At what pressure does the minimum direct gap of Al2Ga6TeSe7 (P3m1) come to 1.159 eV, within 0.020 eV? To answer this, we ran calculations with r2SCAN+D3(BJ) in VASP 6.6.1 at a sequence of settings. The calculations could only be carried out at 0, 2, 4 and 8 GPa, so the answer has to be read from these settings.

The search opened with a run at 0 GPa, which gave 1.049 eV. After the first run, made at an extreme of the range, came out too low, the direction of the search was fixed, and the following run at 4 GPa produced 1.239 eV. From a linear estimate based on the last two runs we expected the target at about 2.3 GPa, so we ran at 2 GPa, the closest setting available, and obtained 1.148 eV. The result matches the target of 1.159 eV within the tolerance, and with three runs made the search was finished.